The aim is to locate the biaxial strain in the (001) plane for which the density of Ti3V3C2N4 (C2/m) comes to 5.66 g/cm³ within 0.02 g/cm³, using PET-OMat-S in UPET 0.3.1. Only -2.4, -1.2, 0, +1.2 and +2.4 % are available as settings for the runs.

The first run, at 0 %, gives 5.55 g/cm³.

Because stretching a crystal usually lowers its density, a result that is too low points toward −1.2 %. Running that setting gives 5.65 g/cm³.

That meets the target within the tolerance, so we can stop here.